This search goes through 10 selenium-doped crystals until one reaches a substitution energy of 5.21 eV within 0.30 eV. Calculations use r2SCAN in the unnamed plane-wave code, one candidate at a time.

For each candidate, the change in volume per atom is already known from previous calculations:

| candidate | crystal structure | defect | change in volume (%) |
|---|---|---|---|
| MgTi2O5 | Cmcm | Se-doped, cell of 48 atoms | 3.034 |
| Al4SbAs2P | P-42m | Se-doped, cell of 64 atoms | 0.279 |
| Sb3Te2 | R-3m | Se-doped, cell of 65 atoms | -0.375 |
| CdSiAs2 | I-42d | Se-doped, cell of 32 atoms | 0.884 |
| AlGa2P3 | Imm2 | Se-doped, cell of 30 atoms | 0.705 |
| Al2PN | C222 | Se-doped, +0.8% biaxial strain in the (110) plane, cell of 32 atoms | 0.239 |
| SrBi2O6 | P-31m | Se-doped, cell of 27 atoms | 4.521 |
| AgInTe2 | I-42d | Se-doped, cell of 32 atoms | -1.184 |
| MgSiO3 | Pnma | Se-doped, cell of 40 atoms | 6.401 |
| Ti2InN | P6_3/mmc | Se-doped, cell of 32 atoms | 4.638 |

Among selenium-doped crystals, a larger change in volume per atom has mostly gone with a higher substitution energy in earlier results. The search uses this to pick candidates.

We start with Se-doped AgInTe2. Its substitution energy comes out as -0.25 eV.

Since the value is too low, we choose Se-doped MgTi2O5, whose change in volume per atom is larger at 3.034 %. The result is 6.14 eV.

That is too high, so a crystal with a smaller change in volume per atom comes next: Se-doped CdSiAs2, with a change in volume per atom of 0.884 %. It gives 0.59 eV.

The search was aimed at 5.21 eV and is now closed without a result. Going by the results and the rule used to pick candidates, the change in volume per atom should lie between 0.884 % and 3.034 %. No untried candidate sits in that interval. The best approach came from Se-doped MgTi2O5, with 6.14 eV.